**Which of the crystals of four elements has the wanted estimated Vickers hardness**

Among 12 crystals of four elements, which one has an estimated Vickers hardness of 7.1 GPa to within 0.3 GPa? We calculate the estimated Vickers hardness with PBEsol in VASP 6.6.1, taking one candidate at a time.

Earlier calculations provide the formation energy of every candidate. These values are collected in the following table.

\begin{tabular}{lr}
\hline
candidate & formation energy (eV/atom) \\
\hline
AlGa2P2N (Imm2) & -0.4537 \\
AlGaB2N4 (Amm2) & -0.8927 \\
AlIn3SbAs3 (P3m1) & -0.1565 \\
Al3GaSb2As2 (Pmm2) & -0.2217 \\
GaIn3Sb3P (Pm) & -0.0675 \\
AlGaSbAs (I2\_12\_12\_1) & -0.2258 \\
Al2InSbAs2 (I-4m2) & -0.2267 \\
AlGaPN (Pmc2\_1) & -0.6132 \\
Al2GaPN2 (P3m1) & -0.6319 \\
AlIn2As2P (Cm) & -0.2847 \\
AlGa3SbAs3 (P3m1) & -0.2273 \\
Al3InSb2As2 (Pmm2) & -0.1982 \\
\hline
\end{tabular}

To guide the choice, we rely on earlier results for crystals of four elements: in these, a higher formation energy is mostly found together with a lower estimated Vickers hardness. For Al3InSb2As2, the first candidate, the calculation yields 4.6 GPa. The result lies below the target, and we therefore turn to a crystal with a lower formation energy: AlIn2As2P, whose formation energy is -0.2847 eV/atom. It gives 4.9 GPa. This is too low, so the next candidate should have a lower formation energy. We take AlGa2P2N, with a formation energy of -0.4537 eV/atom, and obtain 9.1 GPa. The outcome of this search is negative. Judging from the values already obtained and from the rule that guided the choice of candidates, the crystal sought would have a formation energy somewhere between -0.4537 eV/atom and -0.2847 eV/atom. Among the candidates not yet tried, there is none in this range. The closest value we obtained was 9.1 GPa, for AlGa2P2N.